Calculations with r2SCAN+D3(BJ) in GPAW serve to locate the pressure at which Sn2SeS3 (P3m1) reaches a volume per atom of 21.6 Å³, within 0.1 Å³. Only the settings 0, 1, 2 and 4 GPa were available for the runs.

A first run is made at 1 GPa and gives 22.9 Å³. With the value too high, the choice of the next setting follows from the fact that pressure lowers the volume per atom. It is 4 GPa, with a result of 21.5 Å³. Here the target of 21.6 Å³ is met within the tolerance, after two runs in total. By interpolating between the runs, the setting that gives exactly 21.6 Å³ comes to about 3.79 GPa.